Using VASP with PBE, we calculate the maximum zone-centre phonon frequency without LO shift of 16 crystals of four elements, one at a time, looking for a value of 697 cm⁻¹ within 20 cm⁻¹.

The table below lists the bulk modulus of every candidate, taken from earlier calculations.

| candidate | structure | bulk modulus (GPa) |
|---|---|---|
| Mg2Hg2SeS3 | P3m1 | 50 |
| LaSc2AlN4 | P2/m | 159 |
| Mg2HfGeO6 | R3 | 155 |
| SnPbSeS | Pmm2 | 40 |
| GaInAsN | I2_12_12_1 | 82 |
| Al2InCuO4 | P-6m2 | 154 |
| Be2Cd2TeSe3 | Pmm2 | 54 |
| Ba2Sn3PbO9 | P4/mmm | 138 |
| Cd5Te2Se2S | R3m | 41 |
| AlGaSbP | I2_12_12_1 | 60 |
| AlGa3InSb5 | Imm2 | 44 |
| SrTi2PbO6 | Fm-3m | 171 |
| MgZn2SeS2 | I-4m2 | 61 |
| ZnCd2SeS2 | P3m1 | 53 |
| InBPN | P3m1 | 125 |
| MgZn2CdTe4 | P3m1 | 38 |

To guide the choice, we rely on earlier results for crystals of four elements: where the bulk modulus is higher, the maximum zone-centre phonon frequency without LO shift is mostly higher as well. Our first candidate, SrTi2PbO6, gives 781 cm⁻¹. Too high. A lower bulk modulus should help, so Al2InCuO4 is next, with a bulk modulus of 154 GPa. It gives 762 cm⁻¹. A straight line through the last two results puts the target at a bulk modulus of about 96 GPa. Of the remaining candidates, GaInAsN comes nearest (82 GPa), and it gives 478 cm⁻¹. A linear estimate from the last two results suggests a bulk modulus of about 138 GPa. Among those left, Ba2Sn3PbO9 is nearest, with 138 GPa. Its result is 693 cm⁻¹. That is within the tolerance, so the search ends here after four runs.